We look for the biaxial strain in the (0001) plane that brings the minimum direct gap of AlGaIn2O6 (P-6m2) to 4.29 eV, allowing a deviation of 0.01 eV. Each run uses PBE0@PBE in GPAW 26.7.0. The geometry of each crystal was taken from a previous relaxation with PBEsol. We are restricted to runs at 0, +1.2, +2.4 and +3.6 %.

A first run is made at 0 %, and it gives 4.49 eV.

Next comes +2.4 %, which gives 4.29 eV. It is chosen because the first run, made at the extreme setting, gave a value that was too high, so only settings on the opposite side are left to try. That result is close enough to 4.29 eV, and the search stops after two runs.